Here the question is at which biaxial strain in the (001) plane the volume per atom of Ba2SnO4 (I4/mmm) comes to 16.135 Å³ (within 0.030 Å³). Calculations with TM in VASP provide the answer. Runs are available at -1.6, -0.8, 0, +0.8 and +1.6 % and at no other settings.

The first run, at 0 %, gives 16.498 Å³.

The value so far is too high. Since stretching a crystal usually gives it more volume, the next run moved to -1.6 %, which gave 16.154 Å³. This meets the target of 16.135 Å³ within the tolerance, which concludes the search.